### Density of HgF2 (fluorite) as a function of pressure

For HgF2 (fluorite), which pressure gives a density of 10.40 g/cm³ within 0.03 g/cm³? Calculations with LDA in SIESTA decide. Restriction: the setting is limited to 0, 2.5, 5 and 10 GPa.

Starting at 0 GPa: 9.71 g/cm³. The value so far is too low. Since pressure raises the density, the next setting is 2.5 GPa, on the side this indicates. It gives 9.90 g/cm³. The linear estimate is about 9.1 GPa, and the nearest setting available is 10 GPa. It gives 10.40 g/cm³. The target is 10.40 g/cm³, and this result is within the tolerance. Total: three runs.